Determination of the thickness of a film with (11-20) faces that gives MgCd3Te2Se2 (P3m1) a specified mean nearest-neighbour distance

Calculations with PBE in VASP 6.6.1 are used to find the thickness of a film with (11-20) faces at which the mean nearest-neighbour distance of MgCd3Te2Se2 (P3m1) comes to 2.682 Å, to within 0.002 Å. Calculations are available only at 4.5, 6.8, 9 and 11.3 Å.

A first calculation at 4.5 Å yields 2.644 Å. A value that is too low at the very edge of the range leaves only one direction open. Accordingly, 9 Å is tried next, with a result of 2.672 Å. The target has not yet been reached, although the last step went the right way. The next calculation is carried out beyond the previous setting, at 11.3 Å, giving 2.682 Å. The value is thus close enough to the target of 2.682 Å, and the search concludes.